For NaSbO3 (R-3), I want the thickness of a film with (10-11) faces that puts the mean nearest-neighbour distance at 2.0619 Å, within 0.0030 Å. The runs use PBE in VASP 6.6.1. I can give results for 4.5, 9, 13.5 and 18 Å only, since these are the settings at which runs are possible.

My first run is at 13.5 Å and yields 2.0557 Å. The value is too low. With only one run the direction is unknown, so I try 4.5 Å next, which gives 2.0053 Å. I turn to the other side with 18 Å, as the last step went the wrong way. This gives 2.0620 Å. That is close enough to the target of 2.0619 Å, and the search ends here.